In search of the right biaxial strain in the (0001) plane: the density of CoCuPt (P3m1)

At which biaxial strain in the (0001) plane does the density of CoCuPt (P3m1) reach 13.285 g/cm³, within 0.030 g/cm³? Calculations with MACE-MPA-0 in MACE 0.3.16 are used to answer this question. Within this study, a crystal can be computed at -1.6, -0.8, 0, +0.8 and +1.6 % only.

An initial run is made at -1.6 %, and it gives 13.552 g/cm³. It is well established that stretching a crystal usually lowers its density. As the current result was too high, the setting -0.8 % was the sensible next choice, and it returned 13.409 g/cm³.

A straight line through the previous two results meets the target at approximately -0.11 %. Running at the nearest available setting, 0 %, gives 13.271 g/cm³. This meets the target within the tolerance, and three runs were needed in all.